### Determination of the strain along [001] under uniaxial stress required for a target density in Zn6WTeN8 (Pm)

The strain along [001] under uniaxial stress at which the density of Zn6WTeN8 (Pm) reaches 6.64 g/cm³, within 0.01 g/cm³, was determined from SevenNet-l3i5 calculations performed with SevenNet. Only the settings -2.4, -1.2, 0, +1.2 and +2.4 % could be sampled in the calculations.

A first run at 0 % gave 6.60 g/cm³. The value obtained so far was too low. Since stretching a crystal usually lowers its density, the search moved to -1.2 %, which gave 6.63 g/cm³. This is within the tolerance, and the search was therefore ended.